## Matching a wanted maximum zone-centre phonon frequency without LO shift within a set of crystals that contain arsenic

We want to find, among 10 crystals that contain arsenic, a crystal whose maximum zone-centre phonon frequency without LO shift is 393.0 cm⁻¹, allowing 8.0 cm⁻¹. The maximum zone-centre phonon frequency without LO shift is calculated for one candidate after another with r2SCAN in the unnamed code.

From earlier calculations we already know the bulk modulus of every candidate. They are collected here.

```
candidate,structure,bulk modulus (GPa)
CdPbAs2,I-42d,48.84
In3As2P,Imm2,61.04
GaInAs2,P-4m2,63.95
Al4SbAs2P,P3m1,71.88
GaIn2Sb2As,P3m1,50.14
GaIn2Sb2As,Imm2,49.90
MgSiAs2,I-42d,65.68
Al3As2P,Imm2,80.58
Sc3GaAs4,P3m1,59.82
NaMgAs,P4/nmm,36.55
```

For crystals that contain arsenic, earlier results suggest that where the bulk modulus is higher, the maximum zone-centre phonon frequency without LO shift is mostly higher as well. That points us toward the next candidate. For GaInAs2, the first candidate, the maximum zone-centre phonon frequency without LO shift is 243.3 cm⁻¹. Too low. The next candidate, Al4SbAs2P, has a higher bulk modulus of 71.88 GPa and gives 437.4 cm⁻¹. Treating the last two results as lying on a straight line, we expect the target near a bulk modulus of 70.07 GPa. We take MgSiAs2, whose bulk modulus of 65.68 GPa is closest, and get 392.4 cm⁻¹. So this is the crystal in question, and no further candidates need to be checked.